Screening crystals that contain silicon for a given bulk modulus

Among 12 crystals that contain silicon, which one has a bulk modulus of 161.75 GPa, within 6.00 GPa? PET-OMAD-S calculations in UPET are run for one candidate at a time.

The table below gives the volume per atom of every candidate. These values come from earlier calculations.

<table>
<tr><th>candidate</th><th>volume per atom (Å³)</th></tr>
<tr><td>Sr3Ga3SiGe2H3 (R3)</td><td>18.378</td></tr>
<tr><td>TiSiC2 (P-4m2)</td><td>11.649</td></tr>
<tr><td>Si7C (Pm)</td><td>17.155</td></tr>
<tr><td>SrAlSiH (P3m1)</td><td>18.370</td></tr>
<tr><td>VSi5C6 (P-4m2)</td><td>10.533</td></tr>
<tr><td>Ti3VSi2Ge2 (Pmmm)</td><td>14.466</td></tr>
<tr><td>TaSi5Ge6 (C2)</td><td>22.018</td></tr>
<tr><td>Zr3TiSi4 (Pm)</td><td>16.640</td></tr>
<tr><td>WSiGe (I4mm)</td><td>14.137</td></tr>
<tr><td>Zn4Si2GeSnN8 (P1)</td><td>11.268</td></tr>
<tr><td>SiSn (zinc blende)</td><td>26.911</td></tr>
<tr><td>Ti3WSi4 (Pmm2)</td><td>14.457</td></tr>
</table>

For crystals that contain silicon, earlier results indicate that the bulk modulus is mostly lower where the volume per atom is larger. The search uses this to decide which candidate to try.

WSiGe is calculated first. It gives 199.82 GPa. Too high. Next is a crystal with a larger volume per atom, Si7C at 17.155 Å³. Result: 101.74 GPa. A linear estimate from the last two results gives a volume per atom of about 15.308 Å³. The nearest candidate left is Ti3VSi2Ge2 (14.466 Å³). Result: 132.75 GPa. That is too low. So the next candidate has a smaller volume per atom: Ti3WSi4, with 14.457 Å³. It gives 158.02 GPa. This is the one that was looked for, with the target of 161.75 GPa met.